### Which pressure gives Zn3Al2Pd3 (Pmm2) the wanted mean nearest-neighbour distance

Here is how I found the pressure at which Zn3Al2Pd3 (Pmm2) has a mean nearest-neighbour distance of 2.654 Å, to within 0.003 Å. All runs were done with PBE in GPAW 26.7.0. Runs are possible only at 0, 3, 6, 9 and 12 GPa, so that is the set of settings to choose from.

The first run, at 0 GPa, gave 2.668 Å.

The value so far was too high, and since pressure usually brings the atoms closer together, the next setting had to lie on the side that corrects this. I chose 3 GPa, which gave 2.653 Å.

Since this lies within the tolerance, the search was complete after two runs.

An interpolation between the runs puts exactly 2.654 Å at around 2.80 GPa.